# Finding the share of P replaced by As at which AlIn4SbP4 (I-4) reaches a given lattice parameter a

The task is to determine at which share of P replaced by As the lattice parameter a of AlIn4SbP4 (I-4) comes to 9.613 Å within 0.010 Å. Each run is a PET-OMAD-S calculation in UPET. Only the settings 0, 25, 50, 75 and 100 % are open to calculation, so the search proceeds over this list alone.

We begin at 75 % and obtain 9.545 Å. The value is below the target. Since one run alone does not show the direction, we try 50 % next and obtain 9.472 Å. From a linear estimate through the last two runs, the target should lie near 98 %. The closest setting on offer is 100 %, which gives 9.619 Å. This falls within the tolerance, and with it the search ends after three runs in all.